## A screen of crystals of two elements by Debye temperature

Using PBE+D3(BJ) in VASP 6.6.1, we calculate the Debye temperature of 14 crystals of two elements one by one until one reaches 184 K, within 20 K.

The table below lists the volume per atom of each candidate, taken from earlier calculations.

| candidate | volume per atom (Å³) |
|---|---|
| PdPb2 (I4/mmm) | 23.610 |
| SnS2 (I-42d) | 26.457 |
| InN (zinc blende) | 15.778 |
| SrO (rock salt) | 17.166 |
| GaN (zinc blende) | 11.526 |
| ZnSe (P6_222) | 20.424 |
| CdSe (zinc blende) | 28.691 |
| GaAs (zinc blende) | 22.910 |
| GaP (zinc blende) | 20.180 |
| HgSe (zinc blende) | 29.563 |
| PdTe2 (CdI2 type) | 23.828 |
| GaSb (zinc blende) | 28.828 |
| GaAs (wurtzite) | 22.910 |
| GeO2 (P4_2/mnm) | 9.585 |

Earlier data on crystals of two elements show a tendency that helps here. Those with a larger volume per atom mostly have a lower Debye temperature, and the next candidate is chosen accordingly.

The first candidate is PdTe2, with a Debye temperature of 225 K. That is too high, so the next candidate has a larger volume per atom: CdSe, with 28.691 Å³. It gives 172 K. With this result the search is complete, and this is the crystal that was looked for.